**Search over pressure for a target density of PbTe (rock salt)**

A search was made for the pressure that brought the density of PbTe (rock salt) to 8.093 g/cm³, within 0.020 g/cm³, using calculations with rev-vdW-DF2 in CP2K. The calculations were restricted to 0, 0.5, 1 and 2 GPa, and no other settings were available.

A first calculation was carried out at 0 GPa and gave 7.724 g/cm³. The current value was too low, and because pressure raises the density, the search turned to the side this implied. At 0.5 GPa the result was 7.820 g/cm³.

Drawing a straight line through the two most recent results gave an estimate of about 1.92 GPa. At 2 GPa, the nearest setting available, the value was 8.084 g/cm³. This met the target of 8.093 g/cm³ within the tolerance, and no further runs were made.